The task is to find, among 11 crystals of space group Pmm2, one with a minimum optical phonon frequency of 70.41 cm⁻¹ (within 5.00 cm⁻¹). Candidates are calculated one by one using PBEsol in VASP.

For reference, the table below gives the mean nearest-neighbour distance of the candidates, taken from earlier calculations.

| candidate | mean nearest-neighbour distance (Å) |
|---|---|
| Si2Ge3Sn3 | 2.537 |
| CuRu3 | 2.574 |
| GaBSbP | 2.146 |
| MnFe3 | 2.384 |
| AlNiCuRh | 2.529 |
| TaWN2 | 2.195 |
| VWN2 | 2.106 |
| NiAg5Sn2 | 2.801 |
| Ga3AlAs4 | 2.452 |
| NiRuWMo | 2.637 |
| Zn4Te3Se | 2.539 |

Among crystals of space group Pmm2, a larger mean nearest-neighbour distance has mostly gone with a lower minimum optical phonon frequency in earlier results. That guides the choice here.

The first candidate is GaBSbP. Its minimum optical phonon frequency comes out at 98.54 cm⁻¹. The result is too high. We move to TaWN2, whose mean nearest-neighbour distance is larger at 2.195 Å, and get 142.10 cm⁻¹. This time the mean nearest-neighbour distance misled, and the result for TaWN2 moved away from the target. The search goes on. Since the result is too high, we turn to Ga3AlAs4, which has a larger mean nearest-neighbour distance (2.452 Å). It gives 71.20 cm⁻¹. This is the one. No further candidates are needed.